Among 11 sheets that contain tellurium, one with an electron affinity of 3.52 eV is wanted, to within 0.04 eV. The electron affinity is obtained for each candidate in turn with HSE06, using VASP. The structures used had previously been relaxed with rev-vdW-DF2.

The table below gives the band gap of each candidate, taken from earlier calculations.

| candidate | form | band gap (eV) |
|---|---|---|
| Sb4Te3Se3 | single layer | 0.960 |
| WTe2 | turned 180°, Te over Te | 1.619 |
| GeBi2Te4 | 2 layers | 0.991 |
| Ge4Te2SeS | 2 layers | 1.016 |
| ZnBi2Te4 | 2 layers | 0.682 |
| Sb2Te2Se | single layer | 0.924 |
| GeTe | single layer | 0.534 |
| WMoTe4 | single layer | 1.580 |
| Ge2TeSe | single layer | 0.905 |
| VTe2 | single layer | 0.637 |
| PbSb2Te4 | 2 layers | 0.645 |

Previous work on sheets that contain tellurium shows that a larger band gap usually goes with a smaller electron affinity. Within sheets that contain tellurium, this serves as a guide when choosing which candidate to calculate. First, GeBi2Te4 is calculated, giving an electron affinity of 4.18 eV. This is too high, so the next candidate has a larger band gap: WMoTe4, with 1.580 eV. It gives 3.51 eV. This crystal matches the target within the tolerance and is the one sought.